9 crystals of space group P-62c are candidates. Goal: minimum direct gap 2.64 eV within 0.06 eV. The minimum direct gap of each is computed in turn with PBEsol in VASP. Previously calculated volumes per atom of the candidates are as follows.

| candidate | volume per atom (Å³) |
|---|---|
| BaAlGaBr2O3 | 18.6 |
| BaAlBO3F2 | 11.9 |
| CaBe3O4 | 9.8 |
| BaAlGaO3F2 | 13.0 |
| BaBe3O4 | 10.8 |
| BaAlGaCl2O3 | 16.4 |
| Be3PbO4 | 10.3 |
| BaAlPO3F2 | 14.2 |
| BaAlGaH2O3 | 12.7 |

Among crystals of space group P-62c, a larger volume per atom mostly goes with a smaller minimum direct gap, according to earlier results. The search uses this.

Candidate 1, BaAlGaCl2O3: minimum direct gap 3.17 eV. A candidate with a larger volume per atom should bring the value down. The next one is BaAlGaBr2O3, whose volume per atom is 18.6 Å³, and it gives 2.67 eV. This crystal satisfies the search for 2.64 eV. Total: two runs.